### Finding the biaxial strain in the (001) plane that gives Sc2InN3 (C2/m) its target mean nearest-neighbour distance

The question for Sc2InN3 (C2/m) is at which biaxial strain in the (001) plane its mean nearest-neighbour distance reaches 2.1883 Å, within 0.0008 Å. We answer it with LDA calculations in GPAW. The choice is restricted to the settings we can actually run, which are -0.8, 0, +0.8 and +1.6 %.

First up is 0 %, giving 2.1966 Å. So far the result is too high. We know that stretching a crystal usually moves its atoms apart, so that points to -0.8 % as the next setting. It gives 2.1888 Å. That is inside the tolerance, so the search stops here after two runs.